Which share of Rb replaced by W brings the volume per atom of Rb (bcc) to 15.28 Å³, within 0.90 Å³? Calculations with PBEsol, done in VASP 6.6.1, settle this. The choice of setting is limited to 0, 25, 50, 75 and 100 %.

At 25 %, the first run gives 40.69 Å³. The value so far is too high. A second run follows at 75 %, to see which way to go. Result: 17.90 Å³. The direction was right. The next run is at 100 %, further along. Result: 15.73 Å³. This is within the tolerance. The search ends.

The table gives every run in sequence.

<table>
<tr><th>share replaced (%)</th><th>volume per atom (Å³)</th></tr>
<tr><td>25</td><td>40.69</td></tr>
<tr><td>75</td><td>17.90</td></tr>
<tr><td>100</td><td>15.73</td></tr>
</table>